Which of 11 crystals of space group Cm has a band gap of 3.9 eV, within 0.1 eV? The band gap is calculated with PBE0@PBE in GPAW, one candidate at a time. All crystal structures had first been relaxed with PBE. Each candidate's mean atomic mass is known beforehand, as listed below.

| candidate | mean atomic mass (u) |
|---|---|
| Zn3AlGa2In3O12 | 43 |
| LiSiGeN3 | 25 |
| Al12Sb3As8P | 55 |
| Ga3InP4 | 56 |
| CsAgH4SO5 | 30 |
| Al3GaIn2P6 | 47 |
| Cs4Te5Se | 125 |
| Mg3Zn2CdSe3S3 | 54 |
| Ge2SnS3 | 60 |
| MgZnCd2Te4 | 103 |
| Ga3InN4 | 48 |

Earlier results show a pattern for crystals of space group Cm. Those with a higher mean atomic mass mostly have a smaller band gap, which guides the next pick.

1. First: Al3GaIn2P6, with a band gap of 2.8 eV.
2. The result falls short, so the search moves to a lower mean atomic mass: CsAgH4SO5 (30 u) yields 5.2 eV.
3. Joining the last two results by a straight line points to a mean atomic mass of about 39 u. Among the rest, Zn3AlGa2In3O12, at 43 u, is closest. Its result is 3.9 eV.

That matches the target of 3.9 eV, so this is the crystal sought. The search ends after three runs.